Calculations with PBE in CP2K are used to determine the biaxial strain in its plane at which BN (single layer) reaches a band gap of 4.55 eV, allowing a deviation of 0.02 eV. Calculations are available only at -1, 0, +1 and +2 %, so the answer can be given only in terms of these settings.

The first setting tried is +2 %, which gives 4.52 eV. The opening run used a setting at the limit of the range, and its value turned out to be too low. This left only one side of the range open, so the search moved on to +1 %, where the value was 4.60 eV. Since the target of 4.55 eV falls between the results at +1 % and +2 %, two adjacent settings, and neither is within the tolerance, the search concludes without a match. The nearer of the two is +2 %, which gave 4.52 eV, and a linear interpolation suggests that the target would be reached near +1.6 %.